For 12 crystals of space group P3m1 I look for a minimum direct gap of 1.251 eV, allowing 0.100 eV. The minimum direct gap is calculated in the unnamed code with r2SCAN, one candidate after another. The structures used here had been relaxed beforehand with PBEsol, not with the method of the calculations themselves. Known beforehand is the mean atomic mass of each candidate. It is listed here.

| candidate | mean atomic mass (u) |
|---|---|
| ScGa2InN4 | 44.4 |
| AlGa2BP4 | 37.6 |
| Cd2H2BrClO2 | 46.8 |
| YGa2InN4 | 49.9 |
| MgZnO2 | 30.4 |
| ZnCdTe2 | 108.2 |
| In6AsP5 | 76.6 |
| SiSn2CO8 | 33.8 |
| SiC | 20.0 |
| AlB2N3 | 15.1 |
| GaInSbAs | 95.3 |
| AlAgS2 | 49.7 |

For crystals of space group P3m1, earlier results show that a smaller minimum direct gap mostly comes with a higher mean atomic mass. This guides my choice among the candidates.

For AlAgS2, the first candidate, the result is 2.540 eV. Since the result lies above the target, I choose a candidate with a higher mean atomic mass. It is In6AsP5 (76.6 u), and the result is 0.804 eV. Too low. I therefore pick YGa2InN4, whose mean atomic mass is lower at 49.9 u, and obtain 1.136 eV. The search ends without a match. From the results so far and the rule that guided the search, the wanted crystal should have a mean atomic mass between 49.7 u and 49.9 u, but none of the untried candidates falls in that range. The closest result was that of YGa2InN4, at 1.136 eV.